A screen of films with (11-20) faces for a chosen surface energy

Among 8 films with (11-20) faces, we look for a surface energy of 2.6 J/m² within 0.1 J/m². Candidates are run one after another with PET-MAD-S 1.6 in UPET 0.3.1.

Known values of the mean nearest-neighbour distance, taken from earlier calculations, are given for all candidates in the table.

| candidate | crystal structure | film | mean nearest-neighbour distance (Å) |
|---|---|---|---|
| CdPbSeS(11-20) | P3m1 | 8.1 Å | 2.6215 |
| Mg2Zn3S5(11-20) | R3m | 5.8 Å | 2.3077 |
| HfMoN2(11-20) | P-6m2 | 8.9 Å | 2.1218 |
| ZnPbS2(11-20) | R3m | 5.8 Å | 2.4012 |
| WMoB4(11-20) | R3m | 9.0 Å | 1.9002 |
| ZrBeB(11-20) | P-6m2 | 6.8 Å | 2.0785 |
| MgZnSe2(11-20) | P3m1 | 8.3 Å | 2.4388 |
| NaInSe2(11-20) | R-3m | 7.9 Å | 2.6856 |

The choice is guided by earlier results for films with (11-20) faces: where the mean nearest-neighbour distance is larger, the surface energy is mostly lower.

Starting from MgZnSe2(11-20), the calculated surface energy is 0.4 J/m².

Too low. Moving to a smaller mean nearest-neighbour distance, we try WMoB4(11-20) (1.9002 Å) and get 3.0 J/m².

Too high. Moving to a larger mean nearest-neighbour distance, we try ZrBeB(11-20) (2.0785 Å) and get 2.9 J/m².

The value lies above the target. Next is HfMoN2(11-20), whose mean nearest-neighbour distance of 2.1218 Å is larger, and it gives 2.5 J/m².

That matches the target of 2.6 J/m², and the search among crystals stops here.